Calculations with PBE in SIESTA 5.4.2 were used to find the biaxial strain in the (110) plane that brings the mean nearest-neighbour distance of LiIn2Ru (Heusler) to 2.8323 Å within 0.0008 Å. Calculations are available only at 0, +1.5, +3 and +4.5 %.

The initial calculation at 0 % yields 2.8387 Å. A value that is too high at the very end of the range leaves only the settings on one side to be tried, and the search accordingly moved to +1.5 %, where the result was 2.8325 Å. This value lies within the tolerance of the target, and the search stops here.